Target band gap in crystals that contain zinc

Using PBEsol in Quantum ESPRESSO, the band gap is calculated for candidates from 11 crystals that contain zinc in turn until one lies within 0.04 eV of 0.51 eV. The following values of the formation energy come from earlier calculations on the candidates.

```
candidate    structure  formation energy (eV/atom)
MgZn2O3           P31m                      -1.877
Zn3CdO4           R-3m                      -1.260
ZnSnN2            P3m1                       0.032
Zn4Cd3Se3S4        R3m                      -0.656
Zn4Ga2O7      P6_3/mmc                      -1.625
TiZnN2            P3m1                      -0.951
Mg2ZnHgTe3S       Pmm2                      -0.605
ZnSn3         P6_3/mmc                       0.092
Zn6CdHgS8         P3m1                      -0.694
Mn3Zn4Ag          Cmmm                       0.088
LaZnTl        P6_3/mmc                      -0.386
```

The candidates are crystals that contain zinc. For such crystals that contain zinc, earlier results link a higher formation energy with a smaller band gap in most cases. The choice relies on this link. Zn4Cd3Se3S4 is calculated first and gives 0.66 eV. Since the value is above the target, a crystal with a higher formation energy is chosen next. This is Mg2ZnHgTe3S (-0.605 eV/atom), which gives 0.53 eV. This crystal meets the target, which ends the search.